## Strain normal to the plane of Rh3Pb2S2 (R-3m) as a function of biaxial strain in the (0001) plane

At which biaxial strain in the (0001) plane does the strain normal to the plane of Rh3Pb2S2 (R-3m) equal -0.7 %, within 0.1 %? optB88-vdW calculations in SIESTA are used to answer this. Runs are available at -1.6, -0.8, +0.8 and +1.6 % and at no intermediate or further settings.

Starting at +1.6 %, the calculated value is -1.3 %.

Because a crystal that is stretched in a plane usually gets thinner across it, a value that is too low indicates which side to search. The next setting was -0.8 %, and the result was 0.7 %.

Drawing a straight line through the last two points puts the target near +0.88 %. The run at +0.8 %, the nearest available setting, gives -0.7 %.

This meets the target within the tolerance. The search stops here, with three runs made in total.